## Which of the crystals of space group Pm has the effective electron mass we want

Here there are 10 crystals of space group Pm, and the goal is the one whose effective electron mass comes to 0.090 mₑ, within 0.010 mₑ. Each candidate is calculated separately with r2SCAN, using GPAW. From earlier calculations we already know the band gap of each candidate, which is listed here:

| candidate | band gap (eV) |
|---|---|
| ZnCd3Se4 | 1.14 |
| Si3Ge2SnN8 | 3.12 |
| ZnCd3Te2SeS | 0.32 |
| YScAlN3 | 1.00 |
| MgZnCd2O4 | 0.93 |
| Si4GeSnN8 | 3.34 |
| Mg2BeCd2HgS6 | 2.10 |
| LaLuAl2O6 | 2.70 |
| HfSiGe2O8 | 2.52 |
| Al5InP4N2 | 0.87 |

We lean on earlier results for crystals of space group Pm here, which show that those with a larger band gap mostly also have a larger effective electron mass.

Our first pick is HfSiGe2O8. It comes out at 0.447 mₑ. The value lies above the target. A crystal with a smaller band gap should help, so ZnCd3Te2SeS (0.32 eV) is next, giving 0.093 mₑ. With that result, close to 0.090 mₑ, this crystal is the one the search was looking for.